Which of 15 crystals that contain cadmium has a minimum direct gap of 1.46 eV, to within 0.08 eV? Each candidate is calculated in turn with r2SCAN in the unnamed plane-wave code. Each candidate's mean atomic mass is available beforehand and is given in the table.

```json
[
  {"candidate": "Al4CdAs4Te", "structure": "R3m", "mean atomic mass (u)": 64.8},
  {"candidate": "Zn3CdO4", "structure": "P4/mmm", "mean atomic mass (u)": 46.6},
  {"candidate": "Zn5CdO6", "structure": "Cm", "mean atomic mass (u)": 44.6},
  {"candidate": "Nb2ZnCdO7", "structure": "Imma", "mean atomic mass (u)": 43.2},
  {"candidate": "BeCdSeS", "structure": "Pmm2", "mean atomic mass (u)": 58.1},
  {"candidate": "CdTiO3", "structure": "R-3", "mean atomic mass (u)": 41.7},
  {"candidate": "Zn3CdSe4", "structure": "P3m1", "mean atomic mass (u)": 78.1},
  {"candidate": "Mg2Cd2TeSe3", "structure": "P3m1", "mean atomic mass (u)": 79.7},
  {"candidate": "Cd2SnO4", "structure": "Imma", "mean atomic mass (u)": 58.2},
  {"candidate": "CdO", "structure": "wurtzite", "mean atomic mass (u)": 64.2},
  {"candidate": "Mg2ZnCdS4", "structure": "P3m1", "mean atomic mass (u)": 44.3},
  {"candidate": "GaIn3Cd2O8", "structure": "R-3m", "mean atomic mass (u)": 54.8},
  {"candidate": "CdPbSe2", "structure": "R-3m", "mean atomic mass (u)": 119.4},
  {"candidate": "Mg3Zn2CdSe3S3", "structure": "P31m", "mean atomic mass (u)": 54.1},
  {"candidate": "Cd5Hg2Te6Se", "structure": "Imm2", "mean atomic mass (u)": 129.1}
]
```

Candidates are picked using a trend seen in earlier results for crystals that contain cadmium, where a higher mean atomic mass mostly goes with a smaller minimum direct gap.

The first calculation, for Cd5Hg2Te6Se, gives a minimum direct gap of 0.55 eV. Since this lies below the target, the next candidate is CdPbSe2, with a lower mean atomic mass of 119.4 u. It gives 0.98 eV. This is too low, so a crystal with a lower mean atomic mass is tried next: Mg2Cd2TeSe3, whose mean atomic mass is 79.7 u. It gives 1.50 eV. This crystal is therefore the one that was looked for, and no further candidates need checking.